### Finding the biaxial strain in the (0001) plane that gives Sc4Al3N7 (R-3m) the wanted mean nearest-neighbour distance

To find out at which biaxial strain in the (0001) plane the mean nearest-neighbour distance of Sc4Al3N7 (R-3m) equals 2.0798 Å within 0.0030 Å, a series of r2SCAN runs was made in VASP. The available runs cover -4.5, -3, -1.5 and 0 %, and nothing in between or beyond.

A first calculation at 0 % comes out at 2.1370 Å. The value so far is too high. Since stretching a crystal usually moves its atoms apart, the next setting to try is -3 %, which gives 2.0990 Å. The last two points, joined by a straight line, hit the target at about -4.5 %. At -4.5 %, the nearest setting on offer, the result is 2.0804 Å. That counts as a match for the target, and the search ends here after three runs.

Here are all the runs described above, in the order they were made.

```
strain (%),mean nearest-neighbour distance (Å)
0,2.1370
-3,2.0990
-4.5,2.0804
```